**Search for a target band gap among crystals of space group Fd-3m that contain oxygen**

Among 12 crystals of space group Fd-3m that contain oxygen, one with a band gap of 5.26 eV within 0.20 eV is sought. Candidates are calculated one after another using r2SCAN in GPAW. From earlier calculations, the candidates have the following values of volume per atom.

| candidate | volume per atom (Å³) |
|---|---|
| Os2Bi2O7 | 12.6 |
| Sn2Bi2O7 | 13.6 |
| CsAlO2 | 16.9 |
| Ru2Bi2O7 | 12.3 |
| CsOs2O6 | 14.4 |
| SiO2 | 17.2 |
| La2Ti2O7 | 12.9 |
| Cu2O | 24.8 |
| AlTlO2 | 16.1 |
| RbAlO2 | 16.3 |
| NaTaO3 | 14.1 |
| GeO2 | 21.1 |

Among crystals of space group Fd-3m that contain oxygen, a larger volume per atom has in earlier results mostly gone together with a larger band gap, and the selection follows this relation. Calculated first, Sn2Bi2O7 has a band gap of 3.11 eV. The value lies below the target. The search therefore moves to SiO2, with a larger volume per atom of 17.2 Å³, and obtains 6.05 eV. Joining the two latest results by a straight line gives a volume per atom of roughly 16.2 Å³ for the target. Among those left, AlTlO2 (16.1 Å³) is nearest, and its result is 2.59 eV. The last two results, taken on a straight line, point to a volume per atom of about 16.9 Å³. The closest remaining crystal, CsAlO2 with 16.9 Å³, gives 5.31 eV. This crystal thus meets the target of 5.26 eV within the tolerance and ends the search after four runs.